**A target bulk modulus among crystals that contain phosphorus**

For 11 crystals that contain phosphorus, the question is which one has a bulk modulus of 51 GPa, give or take 7 GPa. The bulk modulus of each candidate is calculated in turn with MACE-MPA-0 in MACE.

Earlier calculations give the volume per atom for every candidate, as listed here.

| candidate | volume per atom (Å³) |
|---|---|
| ScZr2Ru3P3 (Amm2) | 15.30 |
| Ta6As5P (P-62m) | 16.99 |
| Al2PN (R3m) | 15.16 |
| BaNa3Sr2P3 (Amm2) | 26.59 |
| CaNiCuP2 (I-4m2) | 15.03 |
| YPbPO (P4/mmm) | 20.42 |
| Nb8AsP7 (C2) | 15.77 |
| Ga4InSb4P (I-4) | 28.70 |
| Ti4CdP4S (I4/mmm) | 19.28 |
| Mg2PBr (R-3m) | 22.01 |
| ScNbP2 (Pmc2_1) | 15.77 |

Earlier results for crystals that contain phosphorus show that those with a larger volume per atom mostly have a lower bulk modulus. This guides the choice of candidates.

1. The search begins with BaNa3Sr2P3, which gives 40 GPa.
2. The result falls short of the target. Moving to a smaller volume per atom, the next candidate is YPbPO (20.42 Å³), which gives 96 GPa.
3. Too high. The search turns to Mg2PBr, whose volume per atom of 22.01 Å³ is larger, and finds 49 GPa.

With this result, the search has found its crystal.